### The biaxial strain in the (001) plane at which Zn2TeS (P-4m2) reaches a target mean nearest-neighbour distance

Using PBEsol in Quantum ESPRESSO 7.5, we look for the biaxial strain in the (001) plane at which the mean nearest-neighbour distance of Zn2TeS (P-4m2) comes to 2.4354 Å, with a tolerance of 0.0010 Å. The calculations are possible at 0, +1.2, +2.4 and +3.6 % and at no other setting.

The first run, at 0 %, gives 2.4265 Å.

The current value is too low, and stretching a crystal usually moves its atoms apart. The next setting is therefore +2.4 %. It returns 2.4456 Å.

A straight line through the last two runs reaches the target at about +1.1 %. The nearest available setting is +1.2 %, which gives 2.4360 Å.

This result, 2.4360 Å at +1.2 %, lies close enough to 2.4354 Å, and we stop after three runs.